Which of 12 crystals that contain aluminium has a longitudinal speed of sound of 3.34 km/s, within 0.20 km/s? The longitudinal speed of sound is calculated for one candidate at a time with PET-OMat-S in UPET 0.3.1.

The mean atomic mass of each candidate is known in advance and given below.

\begin{tabular}{lr}
\hline
candidate & mean atomic mass (u) \\
\hline
YAl8Ni4 (I4/mmm) & 41.5 \\
AlAg (NiAs type) & 67.4 \\
AlGa4P4N (R3m) & 44.4 \\
Al3NiCuRu (P3m1) & 50.7 \\
AlAgTe2 (P-4m2) & 97.5 \\
Al2AsP (R3m) & 40.0 \\
Al4CoPt3 (R3) & 94.0 \\
Sc3AlN4 (Cmmm) & 27.2 \\
CdAl2O4 (spinel) & 32.9 \\
Al3PN2 (Cmc2\_1) & 23.3 \\
AlRh (P3m1) & 64.9 \\
CsRbAl2Cl6 (F-43m) & 48.5 \\
\hline
\end{tabular}

Among crystals that contain aluminium, a higher mean atomic mass has mostly gone with a lower longitudinal speed of sound in earlier results, and the search uses this. For AlAg, the first candidate, the calculated longitudinal speed of sound is 4.30 km/s. The last result is above the target, so Al4CoPt3 follows, whose mean atomic mass of 94.0 u is higher. It yields 5.01 km/s. Al4CoPt3 goes against the rule of thumb, since its result lies further from the target. The mean atomic mass alone does not decide the outcome. To bring the value down, the next choice has a higher mean atomic mass: AlAgTe2, with 97.5 u, giving 3.52 km/s. This crystal is the match, and the search concludes.